Searching gallium-doped crystals for a wanted maximum gap near the Fermi level

The question is which of 14 gallium-doped crystals has a maximum gap near the Fermi level of 1.930 eV, within 0.200 eV. It is answered by calculating the maximum gap near the Fermi level of the candidates one by one, with PBE in VASP. From earlier calculations, the distance to the site's neighbours is already available for every candidate. These values are shown below.

\begin{tabular}{lrrr}
\hline
candidate & crystal structure & defect & mean distance to neighbours (Å) \\
\hline
ZnSiN2 & R3m & Ga-doped, cell of 28 atoms & 1.942 \\
MgZnGe2O6 & R3 & Ga-doped, cell of 40 atoms & 1.975 \\
MgSnAs2 & I-42d & Ga-doped, cell of 32 atoms & 2.502 \\
MgZn3O4 & I-42m & Ga-doped, cell of 32 atoms & 1.916 \\
ZrHfSi2O8 & I-4 & Ga-doped, cell of 24 atoms & 1.860 \\
Li2ZnSnS4 & I-4 & Ga-doped, cell of 32 atoms & 2.309 \\
ZnCdTe2 & P-4m2 & Ga-doped, cell of 32 atoms & 2.809 \\
AlAgS2 & I-42d & Ga-doped, cell of 32 atoms & 2.311 \\
InP & zinc blende & Ga-doped, cell of 32 atoms & 2.424 \\
Mg2SnO4 & Imma & Ga-doped, cell of 28 atoms & 1.952 \\
ZrMnO3 & R3c & Ga-doped, cell of 40 atoms & 2.077 \\
Al3As2P & I-4m2 & Ga-doped, cell of 30 atoms & 2.478 \\
SnO2 & Cmmm & Ga-doped, −2.4\% biaxial strain in the (110) plane, cell of 24 atoms & 2.009 \\
CaSnF6 & R-3 & Ga-doped, cell of 32 atoms & 1.919 \\
\hline
\end{tabular}

Earlier results for gallium-doped crystals show that those with a larger distance to the site's neighbours mostly have a smaller maximum gap near the Fermi level. This is used to guide the choice of the next candidate. The search is started with Ga-doped MgSnAs2. Its maximum gap near the Fermi level comes out as 0.462 eV. The result lies below the target. For this reason Ga-doped Li2ZnSnS4 is taken next, as its distance to the site's neighbours is smaller (2.309 Å). A value of 2.154 eV is obtained. If a straight line is drawn through the last two results, the target is expected at a distance to the site's neighbours of about 2.335 Å. The closest candidate left is Ga-doped AlAgS2 (2.311 Å), for which 1.737 eV is obtained. This crystal is therefore the one that was looked for, and the search is complete.